This search targets a mean nearest-neighbour distance of 1.988 Å, within 0.001 Å, for TcN (Pm-3m). The variable is the pressure, and PBEsol calculations in Quantum ESPRESSO supply each value. We restrict the runs to 0, 1.5, 3 and 6 GPa, and no intermediate settings are computed.

We begin at 0 GPa and obtain 1.999 Å. The search now has a value that is too high. Because pressure usually brings the atoms closer together, it turns to 1.5 GPa, and this run produces 1.996 Å.

A linear estimate places the target at about 5.5 GPa. Taking the nearest available setting, 6 GPa, we obtain 1.988 Å. With this result inside the tolerance, the search concludes.